At which biaxial strain in the (100) plane does the band gap of Mg3HgO4 (Cmmm) come to 1.397 eV, within 0.010 eV? We run SCAN calculations in VASP to find out. We restrict the search to -2.25, -1.5, -0.75 and 0 %, since the setup allows runs at these settings only.

Our first run uses 0 % and returns 1.141 eV. At the outermost setting the first run gives a value that is too low. The remaining candidates all lie on one side, and the next run, with -0.75 %, gives 1.216 eV. A linear estimate from the last two runs puts the target near -2.56 %. We run the nearest available setting, -2.25 %, and get 1.390 eV. This lies within the tolerance, and the search closes after three runs.